Among 8 films with (100) faces that contain silicon, a crystal is sought whose work function equals 4.08 eV to within 0.04 eV. Candidates are calculated one after the other with PBE in GPAW 26.7.0.

The mean nearest-neighbour distance of each candidate is known from earlier calculations and is listed below.

\begin{tabular}{lrrr}
\hline
candidate & crystal structure & film & mean nearest-neighbour distance (Å) \\
\hline
LaRuSi3(100) & I4mm & 4.3 Å & 2.543 \\
CaGa3Si(100) & I4mm & 6.8 Å & 2.691 \\
TiTaSiGe(100) & Pmn2\_1 & 5.2 Å & 2.529 \\
Pt2SiGe(100) & Pmn2\_1 & 3.7 Å & 2.471 \\
Si3Ge2C(100) & I-4m2 & 5.5 Å & 2.184 \\
Ru2SiGe(100) & P2\_1 & 4.8 Å & 2.439 \\
SrZnPdSi2(100) & I-4m2 & 6.4 Å & 2.590 \\
SiSn(100) & I-4m2 & 16.1 Å & 2.752 \\
\hline
\end{tabular}

Among films with (100) faces that contain silicon, a larger mean nearest-neighbour distance has mostly gone with a smaller work function in earlier results, and the search makes use of this.

The search begins with Ru2SiGe(100), which gives 4.53 eV.

Since the value is too high, a candidate with a larger mean nearest-neighbour distance follows, namely SrZnPdSi2(100) with 2.590 Å. The calculation gives 3.80 eV.

A straight line through the last two results puts the target at a mean nearest-neighbour distance of about 2.532 Å. TiTaSiGe(100) comes nearest among those left, at 2.529 Å. It gives 4.40 eV.

A straight line through the last two results puts the target at a mean nearest-neighbour distance of about 2.562 Å. Of those left, LaRuSi3(100) comes nearest (2.543 Å), and it gives 4.10 eV.

The target is reached with LaRuSi3(100), whose calculated value is 4.10 eV, after four runs.